## Matching a required minimum direct gap within films that contain germanium

I ask which of 9 films that contain germanium has a minimum direct gap of 4.409 eV, within 0.100 eV, and calculate the minimum direct gap for one candidate at a time with PBEsol in Quantum ESPRESSO. For each candidate, the table gives its mean nearest-neighbour distance from earlier calculations.

```
candidate          crystal structure   film  mean nearest-neighbour distance (Å)
Sc2GeTe4(100)                  I-4m2  8.7 Å                                 2.79
MgGeO3(001)                     Pnma  5.0 Å                                 1.86
CdGeO3(11-20)                   R-3c  7.9 Å                                 1.93
SiGeN2O(001)                    P2_1  9.6 Å                                 1.70
SiGeO4(110)                   C222_1  5.0 Å                                 1.66
GePb4Te4Se(11-20)                R3m  8.8 Å                                 2.90
GeSnPbC(11-20)                  P3m1  8.1 Å                                 2.29
Na2ZnGeO4(010)                C222_1  7.7 Å                                 1.89
Si4Ge2SnC3(100)                I-4m2  3.5 Å                                 1.95
```

I choose candidates with the help of earlier results for films that contain germanium: in these, the mean nearest-neighbour distance and the minimum direct gap mostly move in opposite directions, so a larger mean nearest-neighbour distance points to a smaller minimum direct gap.

1. For Sc2GeTe4(100), the first candidate, the result is 0.624 eV.
2. That is too low, so I turn to a crystal with a smaller mean nearest-neighbour distance: SiGeO4(110), whose mean nearest-neighbour distance is 1.66 Å. It gives 4.375 eV.

With this result the crystal matches the target, and I stop.